Which of 12 crystals of space group P6_3/mmc has a minimum direct gap of 4.8 eV, within 0.1 eV? We calculate the minimum direct gap for one candidate at a time, with HSE06 in VASP. The crystal structures come from an earlier relaxation with rev-vdW-DF2.

Each candidate comes with a known mean atomic mass, listed below.

```
candidate  mean atomic mass (u)
WTe2                        146
WS2                          83
SiC                          20
MoSe2                        85
AlN                          20
GaTe                         99
GeC                          42
BN                           12
AlB2N3                       15
MoTe2                       117
GaN                          42
C                            12
```

For crystals of space group P6_3/mmc, earlier results link the two properties: when the mean atomic mass is higher, the minimum direct gap is mostly smaller. We choose candidates with this in mind.

The search begins with GaTe, at a minimum direct gap of 1.2 eV.

We need a higher value, so we move to a lower mean atomic mass. BN has 12 u and gives 4.8 eV.

This crystal fits the target of 4.8 eV. We end the search here.